The task is to find, among 11 crystals that contain oxygen, a crystal with a band gap of 6.734 eV, to within 0.100 eV. Each candidate is calculated separately with CAM-B3LYP in VASP 6.6.1. The crystal structures were relaxed beforehand with HSE06, a different method from the one used for these values.

The table below gives the mean atomic mass of each candidate, which is known in advance.

```
candidate    structure  mean atomic mass (u)
ZnSnO3            Amm2                 46.42
RbK2Nb3O9         P3m1                 39.09
Ba2TaBiO6         C2/m                 76.06
Rb2KNb3O9         P3m1                 42.18
ScAgO2            R-3m                 46.21
ZnSiO3            Amm2                 28.29
GeCO4              I-4                 24.77
NaLiTa2O6           R3                 48.78
ZnGeO3            Amm2                 37.20
RbNbO3             R3m                 45.27
Zr2HfTiS6O2         C2                 52.76
```

Among crystals that contain oxygen, a higher mean atomic mass has mostly gone with a smaller band gap in earlier results. This helps us decide which candidate to try.

The first candidate is RbK2Nb3O9, which gives 7.143 eV. Too high. To bring the value down, we move to a higher mean atomic mass. The next candidate is Rb2KNb3O9 with 42.18 u, and it gives 7.275 eV. This is a setback. Rb2KNb3O9 lands further from the target, contrary to the rule of thumb, which shows that the mean atomic mass is not the only factor. We keep searching. We are above the target, so the next crystal should have a higher mean atomic mass. ZnSnO3 fits, with 46.42 u, and gives 5.225 eV. A straight line through the last two results puts the target at a mean atomic mass of about 43.30 u. Of the crystals left, RbNbO3 comes nearest, with 45.27 u. It gives 7.406 eV. That is too high, so next we pick a crystal with a higher mean atomic mass: ScAgO2, at 46.21 u. It gives 6.801 eV. We are now within the tolerance, so this is the crystal the search was meant to find.